# Finding a suitable ionisation energy among films that contain gallium

Among 10 films that contain gallium, we search for one whose ionisation energy equals 4.6 eV to within 0.1 eV. Each candidate is calculated in turn with PBE+D3(BJ) in GPAW. Before these calculations, the crystal structures had been relaxed with PBEsol. As a starting point, the following table gives the band gap of each candidate, taken from earlier calculations.

| candidate | crystal structure | film | band gap (eV) |
|---|---|---|---|
| AlGa2N3(010) | Imm2 | 18.9 Å | 2.23 |
| GaTlAsP(11-20) | R3m | 6.2 Å | 0.45 |
| AlGaInSb3(010) | Imm2 | 8.9 Å | 0.62 |
| Al3GaO6(11-20) | R-3 | 9.7 Å | 3.10 |
| AlGa2P2N(11-20) | P3m1 | 3.6 Å | 2.25 |
| Ga3InAs2P2(010) | Cm | 10.0 Å | 0.90 |
| GaAlAs2(11-20) | R3m | 14.0 Å | 0.78 |
| AlGa2BAs4(11-20) | P3m1 | 3.8 Å | 1.39 |
| Ga2PN(11-20) | P3m1 | 5.3 Å | 1.08 |
| GaSb(10-10) | wurtzite | 14.9 Å | 0.44 |

Among films that contain gallium, a larger band gap has mostly gone together with a higher ionisation energy in earlier results, and the search makes use of this.

1. A first calculation on GaAlAs2(11-20) yields 5.1 eV.
2. As the value is too high, the next candidate should have a smaller band gap. For GaSb(10-10), with 0.44 eV, the calculation gives 4.4 eV.
3. The last two results, joined by a straight line, point to a band gap of about 0.54 eV. We take AlGaInSb3(010), whose band gap of 0.62 eV is closest, and obtain 4.6 eV.

That crystal meets the target within the tolerance, so the search concludes here, having taken three runs.